## Strain along [010] under uniaxial stress and the volume per atom of BaTiO3 (Amm2)

We search for the strain along [010] under uniaxial stress that brings the volume per atom of BaTiO3 (Amm2) to 12.85 Å³ within 0.02 Å³, using PBEsol in VASP 6.6.1. The available runs cover 0, +1, +2 and +3 % and no settings in between.

The first run, at +2 %, gives 13.05 Å³.

The current result is too high, and stretching a crystal usually gives it more volume. The search therefore tries 0 % next and obtains 12.85 Å³.

This is close enough to 12.85 Å³ to meet the tolerance, so no further runs follow.